A formation energy of -1.42 eV/atom is wanted, within 0.10 eV/atom. The candidates are 11 crystals of space group I-4m2. Each is calculated in turn, with PBE in VASP 6.6.1.

Earlier work provides mean nearest-neighbour distance for each candidate, as listed in the following table.

```
candidate   mean nearest-neighbour distance (Å)
GePb                                     2.9802
SnPb                                     3.1669
SiPb                                     2.9073
NbAlSi2O8                                1.6938
ZnHg4Te5                                 2.8267
B3AsN2                                   1.7110
Al2InSb2N                                2.3987
Li2FeNiO4                                1.9380
ScTaSi2O8                                1.7138
La3Si2N3O4                               2.1049
ScSnSbS4                                 2.6543
```

Earlier results are available for crystals of space group I-4m2. They show that those with a larger mean nearest-neighbour distance mostly have a higher formation energy, and the candidates are chosen accordingly. The search begins with SiPb. It gives 0.56 eV/atom. The value is too high. The next candidate, Li2FeNiO4, has a smaller mean nearest-neighbour distance (1.9380 Å). For it, -1.44 eV/atom is obtained. With this crystal, the search is complete after two runs.